Calculations in VASP with r2SCAN are used here. They should find the biaxial strain in the (0001) plane at which MgCuO2 (P-6m2) reaches a Fermi velocity of 2.841 ×10⁵ m/s, within 0.009 ×10⁵ m/s. Each run must use one of the listed settings. These are -1, 0, +1 and +2 %.

The first run, at +1 %, gives 2.860 ×10⁵ m/s. That is too high. One run does not show which way to go. So a second run follows at 0 %. It gives 2.918 ×10⁵ m/s. The result moved away from the target. Next is +2 %, on the other side. It gives 2.836 ×10⁵ m/s. The result matches 2.841 ×10⁵ m/s within the tolerance. We stop here.

The next table collects the runs described above. Their order is the order in which they were made.

| strain (%) | mean Fermi velocity (×10⁵ m/s) |
|---|---|
| 1 | 2.860 |
| 0 | 2.918 |
| 2 | 2.836 |